Suppose we need the lattice parameter c of Nb3Ga3N8 (P-6) to be 3.2568 Å, to within 0.0010 Å. At which share of Ga replaced by Al does that happen? Calculations with LDA in VASP 6.6.1 can tell us. In this tutorial, the only settings we can run are 0, 33.3, 66.7 and 100 %.

The first calculation, at 66.7 %, gives 3.2548 Å. This value is below the target, and one point alone does not show the direction to move. A second run at 100 % gives 3.2500 Å.

Because the last step took us away from the target, the next setting is 33.3 %, on the opposite side, giving 3.2605 Å. At the end we have to accept that no setting fits. The target, 3.2568 Å, falls between the results for the neighbouring settings 33.3 % and 66.7 %, and neither is within the tolerance. Closest is 66.7 %, at 3.2548 Å. If we join the two results with a straight line, it crosses the target at about 55 %.